K2PtBr4 (P4/mmm): adjusting biaxial strain in the (001) plane to reach a chosen volume per atom

This search fixes the biaxial strain in the (001) plane for which K2PtBr4 (P4/mmm) reaches a volume per atom of 33.0 Å³, give or take 0.1 Å³. Calculations: PBEsol, CP2K. We can run the calculations only at -2, -1, 0, +1 and +2 %.

At 0 % the calculation returns 33.5 Å³. The value so far is too high. Since stretching a crystal usually gives it more volume, the next run moves to -2 %, which gives 32.6 Å³. From the last two runs a straight line gives roughly -1.1 %. We take -1 % as the nearest setting. Result: 33.1 Å³. The value is close enough to 33.0 Å³, so the search closes after three runs.

The following table collects the runs above in chronological order.

```
strain (%)  volume per atom (Å³)
0                           33.5
-2                          32.6
-1                          33.1
```